The search ran over 12 crystals that contain germanium, looking for a volume per atom of 26.3 Å³ within 0.6 Å³. Candidates were calculated one after another with PBEsol in the unnamed code.

This was the mean atomic mass we already knew for each candidate:

```
candidate	structure	mean atomic mass (u)
Cu2Ge	P-62m	67
Ga2GeTe4	I-4m2	103
SiGe3	C2/m	61
NiPdGe2	Pmc2_1	78
Mn3Fe6Si2Ge	Immm	52
Zr2TiGe3O9	Amm2	39
InGe2SbTe5	Cm	113
Mn3Fe6SiGe2	Immm	56
Ni2Pd2SiGe	P4mm	72
PdPt3SiGe3	Pm	117
Ge2Sn3C	Cm	86
Ge2SnC3	Cm	50
```

For crystals that contain germanium, earlier results suggested that when the mean atomic mass was higher, the volume per atom was mostly larger too. That steered the choice.

We started with Zr2TiGe3O9, which gave 13.3 Å³. With the result below the target, we chose Ge2Sn3C, which had a higher mean atomic mass at 86 u, and got 23.9 Å³. Going by a straight line through the two latest results, we wanted a mean atomic mass near 97 u. That pointed to Ga2GeTe4, with 103 u, which gave 26.5 Å³. So this was the crystal we had been looking for.